Picking a crystal from crystals that contain nitrogen by its density

Which of these 9 crystals that contain nitrogen has a density of 7.2 g/cm³, within 0.2 g/cm³? I calculated the density with SevenNet-l3i5 in SevenNet 0.13.0, one candidate at a time. For each candidate the mean atomic mass is already known and given here.

\begin{tabular}{lrr}
\hline
candidate & structure & mean atomic mass (u) \\
\hline
Hf2TiN2O & I4/mmm & 75 \\
Sc2AlGa3N6 & P2/m & 34 \\
HfWMo2N4 & C2/m & 76 \\
HfTiN & Pmn2\_1 & 80 \\
TaNbN2 & Pmmn & 75 \\
ZrMoN2 & R-3m & 54 \\
TiInCo2N & P4/mmm & 59 \\
GaInN2 & R-3m & 53 \\
MgSiN2 & P3m1 & 20 \\
\hline
\end{tabular}

In earlier results for crystals that contain nitrogen, the density is mostly higher when the mean atomic mass is higher. This trend guides the choice. I began with TaNbN2 and got 11.5 g/cm³. Since the result is above the target, I picked GaInN2, with a lower mean atomic mass of 53 u. Its result is 7.7 g/cm³. That is too high, so next is a crystal with a lower mean atomic mass: Sc2AlGa3N6, with 34 u. It gives 5.5 g/cm³. After three runs, the search ends without a match. Going by the results so far and the rule I used to pick candidates, the crystal I am after should have a mean atomic mass between 34 u and 53 u, but none of the untried candidates falls in that range. The closest I got was GaInN2, at 7.7 g/cm³.